Mo (bcc): finding the share of Mo replaced by Au that gives a chosen lattice parameter a

At what share of Mo replaced by Au does the lattice parameter a of Mo (bcc) reach 3.24 Å, within 0.01 Å? Calculations with PBE in SIESTA 5.4.2 answer this question. Calculations can be run only at the settings 0, 25, 50 and 75 %.

At 25 %, the calculation yields 3.20 Å.

This is too low. One run does not show which way to go, so a second run follows at 50 %. It gives 3.24 Å. The tolerance is satisfied. The search therefore ends.